## Search among crystals that contain zirconium for a target bulk modulus

Among 12 crystals that contain zirconium, one with a bulk modulus of 117.74 GPa within 5.00 GPa is searched for. Each candidate is calculated in turn with MACE-MPA-0 using MACE.

Earlier calculations give the following values of volume per atom for the candidates.

| candidate | structure | volume per atom (Å³) |
|---|---|---|
| ZrHfNbGeO8 | P222 | 10.834 |
| ZrHfTiN3 | Imm2 | 11.271 |
| ZrTaNbRu3 | P4mm | 16.733 |
| ZrTi2Si2 | I4/mmm | 16.561 |
| ZrNbNO3 | P2_1 | 11.817 |
| Zr2Hf2NbO10 | R-3m | 11.051 |
| ZrMoCN | P3m1 | 11.650 |
| ZrHfPb2O6 | P4/mmm | 14.636 |
| ZrIn3N4 | Pm-3m | 13.141 |
| ZrHgSeO2 | P4/mmm | 19.332 |
| Zr6FeS2 | P-62m | 18.340 |
| ZrOs | CsCl type | 17.798 |

The choice is guided by a trend seen in earlier results for crystals that contain zirconium: as the volume per atom rises, the bulk modulus mostly falls.

The search starts with Zr2Hf2NbO10, for which 251.29 GPa is obtained. Since the value is too high, ZrHgSeO2 is calculated next for its larger volume per atom of 19.332 Å³. The result is 90.26 GPa. A straight line through the last two points meets the target at a volume per atom of about 17.919 Å³. The nearest remaining crystal is ZrOs (17.798 Å³), which gives 235.48 GPa. A linear estimate from the last two results places the target near a volume per atom of 19.042 Å³. The closest remaining candidate, Zr6FeS2 at 18.340 Å³, yields 151.33 GPa. The search was ended without a match. From the results obtained and the rule applied in the search, the wanted crystal is expected to have a volume per atom between 18.340 Å³ and 19.332 Å³, but none of the untried candidates falls in this range. The closest value was found for ZrHgSeO2, at 90.26 GPa.